Which pressure gives HfSiC2 (P6_3mc) a band gap of 0.898 eV, within 0.005 eV? To find out, we calculate the band gap with LDA in FLEUR MaX-R8.1 at several settings. We did not relax the structures with the same method: that step had already been done with PBEsol. Only the settings 0, 2.5, 5, 7.5 and 10 GPa are open to calculation, and no values in between can be tried.

The search opens with a run at 0 GPa, which gives 0.979 eV.

Starting at an end of the range gave a value that was too high. That leaves a single direction to search in, and the next choice is 2.5 GPa. It yields 0.952 eV.

By a straight-line estimate from the two latest runs, we need about 7.5 GPa. The closest setting is 7.5 GPa, which gives 0.901 eV.

This result lies within the tolerance, which completes the search.